Search for the share of Mg replaced by Cd that gives MgZnO2 (P3m1) the wanted lattice parameter c

Calculations with SevenNet-0 (SevenNet) were used to establish which share of Mg replaced by Cd brings the lattice parameter c of MgZnO2 (P3m1) to 5.4942 Å, with a tolerance of 0.0200 Å. At 0, 33.3, 66.7 and 100 %, and at no other setting, runs could be performed.

A value of 5.3330 Å is obtained in the first run, at 33.3 %. With the result too low and no direction yet known, a second calculation at 0 % gives 5.2204 Å. The linear estimate based on the last two runs is about 81 %. Running at the nearest available setting, 66.7 %, yields 5.4942 Å. That is close enough to 5.4942 Å, and the search concludes after three runs.